## Searching among crystals of three elements for a chosen band gap

This search covers 14 crystals of three elements. The aim is a band gap of 3.37 eV, within 0.20 eV, calculated with rSCAN in VASP, one crystal after another.

The table below gives the mean atomic mass, known in advance, for each candidate.

| candidate | structure | mean atomic mass (u) |
|---|---|---|
| SiSn2Pb | R3m | 118.2 |
| Ti2N2O | Cmc2_1 | 27.9 |
| Zr2HfO6 | P-3m1 | 50.8 |
| AlPO4 | P3_221 | 20.3 |
| LiInO | P4/mmm | 45.9 |
| ZrSiC2 | R3m | 35.8 |
| Zn3SeS2 | P3m1 | 56.5 |
| Y2Al8Co | P4/mmm | 41.1 |
| NdAu2Sn2 | I4/mmm | 155.1 |
| Zn2TeS | P-4m2 | 72.6 |
| B2SbAs | R3m | 54.6 |
| Ca3TeC | Pm-3m | 52.0 |
| HfSi3O8 | Cmmm | 32.6 |
| GeSb2S4 | I-4m2 | 63.5 |

The choice follows a trend from earlier results: in crystals of three elements, the mean atomic mass and band gap mostly move in opposite directions, so a higher mean atomic mass points to a smaller band gap.

Starting candidate Y2Al8Co. Result: 0.00 eV. Too low. We pick AlPO4 with a lower mean atomic mass of 20.3 u and obtain 6.53 eV. We fit a straight line to the last two results and find a mean atomic mass of about 30.4 u. Among the rest, HfSi3O8 (32.6 u) is nearest. It gives 4.01 eV. A straight line through the last two results puts the target at a mean atomic mass of about 35.7 u. Of the candidates left, ZrSiC2 comes nearest (35.8 u) and gives 1.27 eV. End of search: four runs give no match. Going by the rule and the results, the wanted crystal needs a mean atomic mass from 32.6 u to 35.8 u. The remaining candidates all lie outside that window, and HfSi3O8 comes closest with 4.01 eV.